## Search among crystals of space group I4mm for a target mean nearest-neighbour distance

Which of 10 crystals of space group I4mm has a mean nearest-neighbour distance of 2.111 Å, within 0.040 Å? The mean nearest-neighbour distance is calculated with PBEsol in Quantum ESPRESSO, one candidate at a time. For every candidate the mean atomic mass is available beforehand:

```
candidate,mean atomic mass (u)
CuAgRu,91
TiTaNbC3,60
Pd3W2MoSi3,96
In2AgSn2,115
ZrHfSiN3,57
Cu2AgAuSn2,112
Ba3HfTiO7,63
NiCu4Ag2,76
In2AuSn2,133
Ba3TaRhO7,67
```

Within crystals of space group I4mm, earlier data link a higher mean atomic mass with a larger mean nearest-neighbour distance in most cases. This guides the choice, and the rule is not applied beyond crystals of space group I4mm.

The search begins with In2AgSn2, whose mean nearest-neighbour distance comes out at 3.100 Å. The result exceeds the target. Next is ZrHfSiN3, whose mean atomic mass is lower at 57 u, and it gives 2.008 Å. A linear estimate through the last two points gives a mean atomic mass of about 62 u, so Ba3HfTiO7, at 63 u, is next. It yields 2.194 Å. The last two results, joined by a straight line, point to a mean atomic mass of about 60 u. Of the remaining crystals, TiTaNbC3 (60 u) is nearest, with 2.162 Å. Search result: none. The expected mean atomic mass lies between 57 u and 60 u, according to the search rule and the values computed so far. None of the untried candidates has a mean atomic mass in this range. The closest value, 2.162 Å, belongs to TiTaNbC3.